# A target density of states near the Fermi level among crystals of space group R3m

Which of 12 crystals of space group R3m has a density of states near the Fermi level of 0.77 states/eV per atom, within 0.03 states/eV per atom, is determined by calculating the density of states near the Fermi level for one candidate at a time with WC in GPAW. The geometries used here were obtained from an earlier relaxation with PBEsol. The mean atomic mass is already known for each candidate and is listed below.

| candidate | mean atomic mass (u) |
|---|---|
| TiMoC | 51.9 |
| GaInBiSb | 128.8 |
| ZnSiBiAs | 94.3 |
| Ni4CuAgSn2 | 80.5 |
| CoPdSeO | 65.1 |
| VMoC | 53.0 |
| InSbSe3 | 94.7 |
| Y3AsSe3 | 82.7 |
| Si3C | 24.1 |
| TlCdSbS | 117.7 |
| Zn2CuAuGe2 | 89.4 |
| WMoC | 97.3 |

Among crystals of space group R3m, a higher mean atomic mass has mostly gone with a lower density of states near the Fermi level in earlier results. The choice of candidate is guided by this. The first candidate is ZnSiBiAs, with a calculated density of states near the Fermi level of 0.06 states/eV per atom. A lower mean atomic mass is sought because the last value is too low. The candidate TiMoC (51.9 u) is taken and gives 0.75 states/eV per atom. The crystal sought is thereby found, and no further candidates are examined.